Calculations with LDA in SIESTA are used to find, among 15 films that contain magnesium, one with an electron affinity of 3.66 eV within 0.07 eV. Each calculation treats a single candidate. The structures used here are those obtained earlier by relaxation with PBE. For each candidate, the table below gives the band gap obtained in previous calculations.

```
candidate        crystal structure                     film  band gap (eV)
MgZnO2(11-20)                 R-3m                    6.1 Å           1.06
Mg3Se2S(11-20)                P3m1                    8.3 Å           2.78
MgAl2N2(11-20)                R-3m                    9.1 Å           0.82
MgCO3(110)                    Pnma                    9.4 Å           3.57
MgGaInO4(11-20)                R3m                    8.5 Å           1.54
MgZn4S5(11-20)                 R3m                    3.9 Å           3.16
SrMgF4(010)                 Cmc2_1                   14.7 Å           6.09
BaMg2Sb2(10-11)              P-3m1                    7.4 Å           1.00
Mg4Te3Se(010)                   Cm                    6.8 Å           2.56
MgGeN2(100)                 Pna2_1                   11.1 Å           1.24
MgCdTe2(11-20)                P3m1                    9.3 Å           2.01
MgCd3HgTe5(100)               Imm2                    9.4 Å           1.30
MgSnAs2(110)                 I-42d                    4.3 Å           1.19
Mg7Zn2O9(110)                    –  14 Å, Zn at the surface           1.19
MgO(110)                         –  14 Å, Mg at the surface           2.11
```

Within films that contain magnesium, those with a larger band gap have in earlier results mostly shown a smaller electron affinity. The next candidate is chosen with this in mind.

The first calculation, for MgZnO2(11-20), yields an electron affinity of 4.01 eV. Being above the target, the result points to a crystal with a larger band gap. For MgGaInO4(11-20), with 1.54 eV, the calculation gives 4.66 eV. Against the expected tendency, MgGaInO4(11-20) lies further from the target than the previous candidate. The band gap is thus not the only factor, and the search goes on. Being above the target, the result points to a crystal with a larger band gap. For MgCO3(110), with 3.57 eV, the calculation gives 3.05 eV. A straight line through the two latest results reaches the target at a band gap near 2.80 eV. With 2.78 eV, Mg3Se2S(11-20) is the nearest remaining candidate and gives 3.60 eV. The target is met by Mg3Se2S(11-20), whose result is 3.60 eV. In all, four runs were required.